The task in this entry is to find the thickness of a hydrogen-capped film with (001) faces at which the ionisation energy of SiGe (C2/c) comes to 4.957 eV, with a tolerance of 0.030 eV. I use PBE in VASP 6.6.1. Before these calculations I relaxed the crystal structures with a different method, PBEsol. The available settings are limited to 5.6, 8.3, 11.1 and 13.9 Å. No other settings can be run.

The first run, at 11.1 Å, gives 4.832 eV. Too low. To find the direction I need a second point, and at 5.6 Å I obtain 5.283 eV.

With the target enclosed by the runs at 5.6 Å and 11.1 Å, I take 8.3 Å from the interval between them and obtain 4.963 eV. With this value inside the tolerance, the search is complete after three runs.